We search for the strain along [0001] under uniaxial stress at which the density of Ti5AlRuC3 (R3m) reaches 5.448 g/cm³ within 0.005 g/cm³, using LDA calculations in VASP 6.6.1. The available settings are limited to 0, +1, +2 and +3 %.

The first run, at 0 %, gives 5.539 g/cm³. So far the result is too high. From physics, stretching a crystal usually lowers its density. This points to +2 %, and the run gives 5.477 g/cm³.

A straight line through the last two runs reaches the target at about +2.9 %. The nearest available setting is +3 %, which gives 5.448 g/cm³. This value is within the tolerance, which ends the search.